Which of these 11 crystals of three elements has a Debye temperature of 396.1 K, within 7.0 K? The Debye temperature is calculated for one candidate at a time with EAM in LAMMPS 22 Jul 2025.

For guidance, here is the known mean atomic mass of each candidate.

```
candidate  structure  mean atomic mass (u)
Fe3Pd4Pt      P4/mmm                 98.54
Fe6AgPt       P4/mmm                 79.75
Fe2CoAg         Pmmm                 69.62
TaWMo4          Cmme                124.77
Al3CoNi          R3m                 39.71
Ni2PdPt         P2/m                104.72
NiPd2Pt2          Cm                132.34
CoNiCu2         R-3m                 61.18
TiTaCo          P3m1                 95.92
FeCoPt2         R-3m                126.23
Fe3Co2Ni       P-3m1                 57.35
```

The choice is guided by earlier results for crystals of three elements. There, crystals with a higher mean atomic mass mostly had a lower Debye temperature.

The search opens with Fe2CoAg, whose Debye temperature is 302.6 K. Since the result is too low, we turn to Al3CoNi, which has a lower mean atomic mass (39.71 u). It gives 489.5 K. The linear estimate is a mean atomic mass of about 54.66 u. Fe3Co2Ni, whose mean atomic mass is 57.35 u, comes nearest and gives 396.0 K. This is the crystal we were looking for, so the search stops here.